We want the pressure at which the volume per atom of Zn2PI (R3m) comes to 23.979 Å³, give or take 0.050 Å³. Calculations with PBEsol in VASP 6.6.1 should tell us. The choice is restricted to the settings we can actually run, which are 0, 0.5, 1 and 1.5 GPa.

First up is 1 GPa, giving 24.320 Å³. So far the result is too high. We know that pressure lowers the volume per atom, so that points to 1.5 GPa as the next setting. It gives 24.012 Å³. The search ends here, since this is within the tolerance. Total: two runs.